From a set of 14 crystals of two elements, a crystal with a minimum direct gap of 2.898 eV, within 0.100 eV, is to be found by successive BEEF-vdW calculations with VASP. Values of the mean nearest-neighbour distance from earlier calculations are given below for all candidates.

| candidate | structure | mean nearest-neighbour distance (Å) |
|---|---|---|
| La2O3 | R-3 | 2.39 |
| MoTe2 | P6_3/mmc | 2.75 |
| SiO2 | I-42d | 1.63 |
| Mg2C | antifluorite | 2.37 |
| Si3N4 | P6_3/m | 1.74 |
| ZnTe | P6_422 | 2.74 |
| TiO2 | C2/m | 1.87 |
| SiSe2 | C222_1 | 2.31 |
| MgO | rock salt | 2.13 |
| CdS | P4_2/mnm | 2.56 |
| Mg2C3 | Pnnm | 1.68 |
| GaN | wurtzite | 1.97 |
| Y2O3 | P-3m1 | 2.29 |
| Si7Ge | R3m | 2.37 |

In previous results for crystals of two elements, the mean nearest-neighbour distance and the minimum direct gap tend to move in opposite directions, so a larger mean nearest-neighbour distance is taken to indicate a smaller minimum direct gap when candidates are selected. The search begins with Mg2C, for which a minimum direct gap of 1.330 eV is calculated. The value falls short of the target, so a candidate with a smaller mean nearest-neighbour distance is chosen. For GaN (1.97 Å), 1.725 eV is obtained. The result lies below the target, and the next candidate is therefore Si3N4, whose mean nearest-neighbour distance is smaller at 1.74 Å. A value of 4.709 eV is obtained. The target is estimated at a mean nearest-neighbour distance of about 1.88 Å by a straight line through the last two points, and TiO2, with 1.87 Å, is the closest remaining choice. It gives 2.877 eV. This crystal is therefore the one sought, and the search was ended after four runs.